### Finding a minimum direct gap match among crystals of four elements

Goal: among 13 crystals of four elements, find one with a minimum direct gap of 3.00 eV, within 0.10 eV. Minimum direct gap is calculated one candidate at a time with PBEsol in VASP. Earlier calculations supply mean nearest-neighbour distance for all candidates, listed below.

```
candidate           mean nearest-neighbour distance (Å)
LaScB2Se6 (R-3)                                  2.1272
Hf2TiSiO8 (Cmm2)                                 1.8908
CsTeCN (Pnma)                                    1.8884
Ga4SbAs2P3 (Cm)                                  2.4098
HfSiGe2O8 (C2)                                   1.7107
KPb2IO6 (Fm-3m)                                  2.1478
LiIn3P2Te2 (P-4m2)                               2.6124
Cs2CdTe2O6 (R-3m)                                2.1359
AlGaSbN3 (Cc)                                    1.9039
YScAlN3 (C2/m)                                   2.1051
LiTa2CuO6 (R3)                                   1.9598
AlGa2In3P6 (C2)                                  2.4167
Ba2TaGaN4 (P4mm)                                 2.1430
```

The choice follows a trend seen before in crystals of four elements. A larger mean nearest-neighbour distance there mostly means a smaller minimum direct gap. Run 1, KPb2IO6: 2.28 eV. Result too low. Next candidate LiTa2CuO6, mean nearest-neighbour distance 1.9598 Å, smaller than before. Result 1.14 eV. The result for LiTa2CuO6 moved away from the target, against the rule of thumb. Mean nearest-neighbour distance is not all that counts. Result too low. Next candidate HfSiGe2O8, mean nearest-neighbour distance 1.7107 Å, smaller than before. Result 4.33 eV. The last two points, joined by a straight line, reach the target at mean nearest-neighbour distance ≈ 1.8146 Å. Next CsTeCN (1.8884 Å): 3.01 eV. Match found after four runs: this is the crystal that was sought.